# The minimum optical phonon frequency of CuAu2Sn (Heusler) as a function of pressure

We searched for the pressure that brought the minimum optical phonon frequency of CuAu2Sn (Heusler) to 75.76 cm⁻¹, to within 0.70 cm⁻¹, using PET-OMat-S calculations in UPET 0.3.1. Only a fixed set of settings was available for the simulations: 0, 2, 4 and 6 GPa.

A first calculation at 0 GPa yielded 70.98 cm⁻¹.

An extreme setting opened the search and produced a value below the target. The next step therefore went the only way left, to 2 GPa, where the result was 75.89 cm⁻¹.

With that, the target of 75.76 cm⁻¹ was met, and the search stopped.

Between the runs, the precise target of 75.76 cm⁻¹ corresponded to roughly 1.95 GPa.